# Matching a target Young's modulus across crystals of space group P2_1/c

For 10 crystals of space group P2_1/c, SevenNet-0 calculations in SevenNet 0.13.0 determine the Young's modulus one crystal at a time until one matches 62.60 GPa within 9.00 GPa.

Earlier calculations supply these values of the mean nearest-neighbour distance for the candidates:

```
candidate	mean nearest-neighbour distance (Å)
Na2TaSbO6	2.0745
HfO2	2.0852
SrMgO4	1.7579
LuScAl2S6	2.3873
LuScAl2Se6	2.5352
Y2TiNiO6	2.0387
Al9Ru2	2.5217
NbAlO4	1.9037
Rb2SrCaBr6	3.0643
CaMgTe4	2.8680
```

Among crystals of space group P2_1/c, a larger mean nearest-neighbour distance mostly goes with a lower Young's modulus, according to earlier results. The search uses this to pick candidates.

First, we calculate CaMgTe4 and obtain 17.07 GPa. That is too low, so the next candidate has a smaller mean nearest-neighbour distance: LuScAl2Se6, at 2.5352 Å. It gives 59.46 GPa. The result falls within the tolerance of the target, so this crystal is the one sought, found after two runs.